## The Young's modulus of crystals of space group P3m1: looking for a target value

The target is a Young's modulus of 65.3 GPa, within 3.0 GPa, among 15 crystals of space group P3m1. Calculations with PBE+D3(BJ) in VASP were done for one candidate at a time.

Earlier calculations give the volume per atom for every candidate, as shown in the following table.

| candidate | volume per atom (Å³) |
|---|---|
| Zn2PI | 25.2 |
| HfTeSe | 26.5 |
| Sn2I3Br | 38.7 |
| Ga4Te3S | 27.8 |
| Mo2Te3Se | 23.0 |
| WMoSeS3 | 17.9 |
| PtSnS4 | 20.5 |
| W2Mo2SeS7 | 17.6 |
| Mg4I7Br | 32.7 |
| Hf4TeSe6S | 24.3 |
| LaGaTe3 | 34.5 |
| Al2SeS | 22.9 |
| Zn2PCl | 22.1 |
| ZnHgS2 | 22.5 |
| Zn2PBr | 23.4 |

Among crystals of space group P3m1, previous results show that the Young's modulus is mostly lower where the volume per atom is larger, so the choice was guided by the volume per atom. The search started with Zn2PCl, giving a Young's modulus of 38.1 GPa. Since the result is too low, I moved to W2Mo2SeS7, whose volume per atom is smaller at 17.6 Å³, and this gives 113.5 GPa. A linear estimate based on the last two results suggests a volume per atom of about 20.5 Å³. Of the remaining crystals, PtSnS4 (20.5 Å³) lies nearest to this, and its result is 67.0 GPa. This lies close enough to the target of 65.3 GPa, so the search ended with this crystal after three runs.